Calculations with PBEsol in VASP 6.6.1 are used to determine the thickness of a film with (110) faces at which TaWMo (I4mm) has a density of states near the Fermi level of 0.75 states/eV per atom, within 0.02 states/eV per atom. Calculations are available only at 4.5, 6.7, 9 and 11.2 Å, so the question can be answered only for these settings.

For the first run, at 6.7 Å, the value obtained is 0.99 states/eV per atom. Because the value exceeds the target and one run gives no direction, the next calculation is made at 11.2 Å, with the result 0.71 states/eV per atom.

Since the results at 6.7 Å and 11.2 Å bracket the target, 9 Å, which lies between them, is tried next and yields 0.76 states/eV per atom. That value is acceptable, and the search is complete.